Finding a crystal with a given work function among films with (010) faces that contain copper

Which crystal has a work function of 3.517 eV, within 0.050 eV? There are 11 films with (010) faces that contain copper to choose from. We calculate the work function for one at a time, with PBEsol in GPAW 26.7.0.

Each candidate's mean nearest-neighbour distance is known from earlier calculations and is shown in the table.

```
candidate       crystal structure                     film  mean nearest-neighbour distance (Å)
NiCu2(010)                   Immm                    8.8 Å                                2.463
Al3Cu(010)                   C2/m                    5.6 Å                                2.588
TiCuMo2(010)                    –   9 Å, Cu at the surface                                2.552
ScCu(010)                    Cmcm                   19.8 Å                                2.646
Ce2ZnCu3(010)                  Cm                    4.4 Å                                2.485
CuAuSn2(010)                 Pnnm                    3.6 Å                                2.626
CuPdSn2(010)                 Pnnm                    7.0 Å                                2.595
Fe3Co5Cu2(010)                  –  10 Å, Cu at the surface                                2.380
CuSe2(010)                   Pnnm                   12.2 Å                                2.410
AlCu(010)                  P2_1/m                    5.4 Å                                2.422
AlCuAg2(010)                   Cm                    7.4 Å                                2.555
```

What do earlier results tell us? For films with (010) faces that contain copper, the work function is mostly smaller when the mean nearest-neighbour distance is larger. We pick candidates with this in mind.

We start with CuPdSn2(010). The result is 4.159 eV. The result lies above the target. So we turn to ScCu(010), which has a larger mean nearest-neighbour distance of 2.646 Å. Its value is 3.518 eV. So this is the crystal we wanted. The search took two runs.